At which pressure does the lattice parameter c of MoSe2 (P6_3/mmc) reach 12.663 Å, within 0.020 Å? rev-vdW-DF2 calculations in VASP 6.6.1 answer this. Calculations are limited to the settings 0, 1, 2 and 3 GPa.

Starting point: 0 GPa, giving 13.021 Å. So far the result is too high, and pressure usually shortens the lattice parameters. The search therefore moves to 2 GPa and obtains 12.676 Å. That meets the target 12.663 Å within the tolerance. Search complete after two runs.